Here is how I found the biaxial strain in the (001) plane at which Li2Al3AgO6 (C2/m) has a minimum direct gap of 2.82 eV, to within 0.01 eV. All runs were done with PBE+D3(BJ) in CP2K. For the structures, I took the ones previously relaxed with PBE. Runs are possible only at -2.4, -1.6, -0.8 and 0 %, so that is the set of settings to choose from.

To begin with I tried -1.6 %, which gave 2.91 eV.

The value was too high. A single run says nothing about the direction, so the second run went to 0 %, where the result was 2.72 eV.

A straight line through the last two runs reaches the target at about -0.84 %, and the nearest setting available is -0.8 %, which gave 2.82 eV.

Since this lies within the tolerance, the search was complete after three runs.